Finding the uniaxial strain along x that gives WSe2 (P6_3/mmc) a prescribed minimum direct gap

The minimum direct gap of WSe2 (P6_3/mmc) is to be brought to 1.76 eV, with a tolerance of 0.01 eV, by varying the uniaxial strain along x. All values are obtained from PBE+D3(BJ) calculations in the unnamed code. Calculations can be carried out at the following settings only: -3, -2.4, -1.8, -1.2, -0.6 and 0 %.

At 0 %, the calculation yields 1.57 eV. At the first setting, which lies at one end of those available, the value is too low. It follows that the next candidate is -0.6 %. This run gives 1.60 eV. A straight line through the last two runs reaches the target at about -3.80 %. The nearest available setting is -3 %, which gives 1.75 eV. The required value, 1.76 eV, is reproduced within the tolerance, and the search is concluded.